The aim of this experiment is to find the biaxial strain in the (001) plane at which WO3 (ReO3 type) has a density of 6.712 g/cm³, with a tolerance of 0.010 g/cm³. The runs use PBE in Quantum ESPRESSO 7.5. The possible settings for a run are limited to -1, -0.5, 0, +0.5 and +1 %, so the answer has to be found among these values.

Run 1 is made at 0 %. It gives 6.830 g/cm³. So far the result is too high. It is known that stretching a crystal usually lowers its density. The search therefore continues with +0.5 %, and the calculation returns 6.768 g/cm³. From the last two results a linear estimate of +0.95 % follows. The nearest available setting to this is +1 %, which gives 6.706 g/cm³. This value satisfies the tolerance, so the protocol stops at this point.